Using GPAW with LDA, several runs were made to find the strain along [001] under uniaxial stress at which TiW3 (P2/m) has a volume per atom of 15.12 Å³, allowing a difference of 0.01 Å³. Only a fixed set of settings is available for the runs, namely -1.5, -0.75, 0, +0.75 and +1.5 %.

Starting at 0 %, the calculated value is 15.19 Å³. The current result is too high. From physics it is known that stretching a crystal usually gives it more volume. Following this, the next run used -1.5 % and gave 15.12 Å³. This result is close enough to the target of 15.12 Å³, and the search stops after two runs.